Among 12 crystals that contain lutetium, one with a band gap of 5.22 eV is wanted. Results within 0.20 eV count as a match. The band gap comes from HSE06 calculations in the unnamed plane-wave code, done for one candidate after another. The next table shows one value per candidate. It is the formation energy, taken from earlier calculations.

| candidate | structure | formation energy (eV/atom) |
|---|---|---|
| Lu2BiN | P4/nmm | −1.3755 |
| LaLuS3 | Pnma | −2.3735 |
| Lu3MgO | Pm-3m | −1.1373 |
| LuScAs2O8 | I-4m2 | −2.4127 |
| LaLuSe3 | Pnma | −2.1827 |
| Lu3Sb2S | P-3m1 | −1.4456 |
| LuSiO | R-3m | −2.2341 |
| LuNbO4 | I4_1/a | −3.2578 |
| LaLuAl2O6 | P4/mmm | −3.3299 |
| Lu2CdSiO6 | R-3 | −2.7953 |
| LuTaO4 | Cmc2_1 | −3.2694 |
| LuScNb2O8 | I-4m2 | −3.0948 |

We use a trend to guide the search. For crystals that contain lutetium, earlier results link a higher formation energy to a smaller band gap in most cases.

For the first run, I chose Lu3MgO. Its calculated band gap is 0.00 eV.

The result falls short of the target. The next crystal needs a lower formation energy. Lu2CdSiO6 fits this with −2.7953 eV/atom. Its result is 4.82 eV.

A straight line through the last two results puts the target at a formation energy of about −2.9329 eV/atom. Of the remaining candidates, LuScNb2O8 comes nearest, with −3.0948 eV/atom. It gives 5.30 eV.

The result lies within the tolerance. This crystal is the answer, found after three runs.